Search over biaxial strain in the (001) plane for a wanted density of SiGeN2O (Cm)

At which biaxial strain in the (001) plane does the density of SiGeN2O (Cm) come to 3.800 g/cm³, within 0.010 g/cm³? Calculations with PET-MAD-S 1.6, run in UPET, are used to settle this. Calculations are limited to a fixed set of settings, namely -3.6, -2.4, -1.2 and 0 %.

The search begins at −2.4 %, where the calculation gives 3.867 g/cm³.
The value obtained so far is too high. Because stretching a crystal usually lowers its density, the search moves to 0 %, which gives 3.735 g/cm³.
A linear estimate based on the last two runs gives about −1.2 %, and the run at the nearest available setting, −1.2 %, results in 3.798 g/cm³.
The run at −1.2 % gives 3.798 g/cm³, which meets the target of 3.800 g/cm³. In total, three runs were needed.